Screening crystals of four elements by minimum direct gap

We search 12 crystals of four elements for a minimum direct gap of 4.085 eV, within 0.100 eV, using PBE0 calculations in VASP, one candidate after another. The crystal structures were relaxed beforehand with PBEsol, a different method from the one used for these values. Each candidate's mean atomic mass is given below. It does not need to be calculated:

\begin{tabular}{lr}
\hline
candidate & mean atomic mass (u) \\
\hline
AlGa3In2As6 (P3m1) & 76 \\
AlGaIn2Sb4 (R3m) & 102 \\
Ba3ZrTi2O9 (P4/mmm) & 50 \\
CsKPb2I6 (P4/mmm) & 135 \\
Ga5InAs4P2 (Pm) & 69 \\
CsNaPb2I6 (P4/mmm) & 133 \\
CsRbPb2I6 (P4/mmm) & 139 \\
SiGeSn2O8 (Cmm2) & 39 \\
LaScSi2O7 (C2) & 32 \\
In6SbAsP4 (Cm) & 84 \\
BaGe2SnO7 (Imma) & 47 \\
AlGa4SbAs4 (I-4m2) & 73 \\
\hline
\end{tabular}

Among crystals of four elements, earlier results show that a higher mean atomic mass mostly goes with a smaller minimum direct gap. We use this to choose the next candidate.

Starting with CsKPb2I6, the result is 2.581 eV. Since the result is too low, we pick a crystal with a lower mean atomic mass, namely In6SbAsP4 (84 u), and get 1.575 eV. Moving to In6SbAsP4 took the value away from the target. Since mean atomic mass does not tell the whole story, the search continues. With the value below the target, LaScSi2O7 is chosen for its lower mean atomic mass of 32 u. It yields 7.493 eV. From a linear estimate based on the last two results, the target lies near a mean atomic mass of 62 u. We take Ga5InAs4P2 (69 u) and get 2.107 eV. Taking a straight line through the last two points, the target falls at a mean atomic mass of about 55 u. Nearest among the rest is Ba3ZrTi2O9 at 50 u, giving 4.017 eV. This crystal matches the target of 4.085 eV within the tolerance, so it is the one we were looking for.